**The strain along [010] under uniaxial stress at which Al3AsPN (Imm2) reaches a target band gap**

At which strain along [010] under uniaxial stress does the band gap of Al3AsPN (Imm2) come to 0.496 eV? We accept results within 0.004 eV. The calculations use vdW-DF-C09 in SIESTA. Only the following settings are possible for the runs: -1, -0.5, 0, +0.5 and +1 %.

We start at 0 %. The result is 0.472 eV. That is too low. To find out which way to go, we make a second run at -0.5 %. The result is 0.453 eV. A straight line through the last two runs reaches the target at about +0.63 %. The nearest setting we can use is +0.5 %. It gives 0.483 eV. We draw a straight line through the last two results. It meets the target at about +0.93 %. So we run at +1 %, the closest available setting, and get 0.494 eV. So the target of 0.496 eV is met within the tolerance. It took four runs.